The task is to find a crystal with a maximum atomic spin moment of 1.23 μB, within 0.08 μB. There are 13 crystals that contain cobalt to choose from. We calculate them one by one with PBEsol in VASP 6.6.1.

Earlier calculations give the density of states near the Fermi level of each candidate. The table below lists them.

\begin{tabular}{lr}
\hline
candidate & DOS within 0.2 eV of the Fermi level (states/eV per atom) \\
\hline
Co8SiN (P-42m) & 1.0 \\
CoRuSi2 (P2\_1) & 0.6 \\
Fe3Co3Pt2 (P-4m2) & 1.1 \\
FeCoB2 (Pmn2\_1) & 0.6 \\
Co2NiPd (Cmmm) & 1.1 \\
CoNiPdPt (P4mm) & 1.1 \\
Fe5Co3Ni2 (Cmmm) & 1.1 \\
CaCoO2 (P4/mmm) & 0.7 \\
LaCoPtSi2 (I-4m2) & 0.6 \\
Al4CoNiIr2 (P4/mmm) & 0.4 \\
Co6SiGe2 (P-6) & 1.3 \\
FeCoNi (Amm2) & 0.9 \\
Co3PtSiS2 (R-3m) & 0.8 \\
\hline
\end{tabular}

For crystals that contain cobalt, earlier results link density of states near the Fermi level and maximum atomic spin moment. Where the density of states near the Fermi level is higher, the maximum atomic spin moment is mostly larger too. This helps us pick candidates.

We begin with Fe3Co3Pt2 and obtain 2.67 μB.

This is too high. So we pick a crystal with a lower density of states near the Fermi level: CoRuSi2, with 0.6 states/eV per atom. It gives 0.56 μB.

A linear estimate through the two most recent results gives a density of states near the Fermi level of about 0.8 states/eV per atom. Of the candidates still available, Co3PtSiS2 lies nearest at 0.8 states/eV per atom, and its result is 0.69 μB.

The result is too low. A crystal with a higher density of states near the Fermi level should help. We choose Co8SiN, at 1.0 states/eV per atom, and get 1.23 μB.

The result is close enough to 1.23 μB, and the search stops here.